The aim here is a volume per atom of 21.7 Å³ for SiC (wurtzite), to within 0.6 Å³, by adjusting the share of C replaced by Ge. Each trial is a calculation with HSE06 in VASP. Only the following settings can be computed: 0, 33.3, 66.7, 83.3 and 100 %.

Starting at 0 %, the calculation returns 10.3 Å³. The first run already used a setting at one end of the available range, and its result came out too low. That leaves only settings on one side to try, so the next run uses 66.7 %. It gives 16.7 Å³.

The result has moved toward the target but has not reached it, so we continue to 83.3 % and get 18.9 Å³. Still short of the target, we push on to 100 %. The run there yields 21.3 Å³. This is close enough to the target of 21.7 Å³, so the search stops after four runs.